**Tuning the in-plane stress of WMoN2 (P-6m2) through the biaxial strain in the (0001) plane**

Our aim is an in-plane stress of 16.607 GPa for WMoN2 (P-6m2), within 2.000 GPa, by choosing the biaxial strain in the (0001) plane. We find the right setting through PBEsol calculations done with VASP. The settings open to us are limited to -2.4, -1.2, +1.2 and +2.4 %, so only these can be considered.

The first run, at −1.2 %, gives −7.964 GPa. We know that more stretching needs more tensile stress. With the current value too low, this points to +1.2 % as the next setting, and the run there gives 8.652 GPa. By a linear estimate through the last two runs, the target lies near +2.3 %. The run at +2.4 %, the nearest available setting, gives 16.500 GPa. This is within the tolerance, so the search ends here.